Finding the strain along [0001] under uniaxial stress that gives NiSb (NiAs type) the wanted mean nearest-neighbour distance

The task here is to find the strain along [0001] under uniaxial stress at which NiSb (NiAs type) has a mean nearest-neighbour distance of 2.58 Å, allowing 0.01 Å either way. The calculations use SevenNet-l3i5 in SevenNet 0.13.0. The settings at which I am able to carry out runs are -3, -1.5, 0, +1.5 and +3 %.

The first run, at 0 %, gives 2.60 Å.

My result is too high at this point. Since stretching a crystal usually moves its atoms apart, the next setting should be -3 %. It gives 2.56 Å.

A straight line through the last two runs reaches the target at about -1.5 %. The nearest setting available is -1.5 %, which gives 2.58 Å.

That is close enough to the target of 2.58 Å, and I stop after three runs.